Finding the share of Zn replaced by Mg that gives Zn3SiO5 (P4/nmm) a target shear modulus

This search looks for the share of Zn replaced by Mg that brings the shear modulus of Zn3SiO5 (P4/nmm) to 62.95 GPa within 1.00 GPa, using SevenNet with SevenNet-l3i5. The settings available for a run are 33.3, 66.7, 83.3 and 100 %, and nothing in between.

Running at 33.3 % first, we obtain 52.96 GPa. With the first run at the end of the range already too low, every remaining candidate lies on one side. The workflow picks 83.3 % and obtains 67.74 GPa.

A linear estimate from the last two runs suggests 67 %. The nearest setting on offer is 66.7 %, and it gives 63.58 GPa. This is within the tolerance of the target, so the search stops here.

The table below lists every run described above, in the order they were carried out.

\begin{tabular}{lr}
\hline
share replaced (\%) & shear modulus (GPa) \\
\hline
33.3 & 52.96 \\
83.3 & 67.74 \\
66.7 & 63.58 \\
\hline
\end{tabular}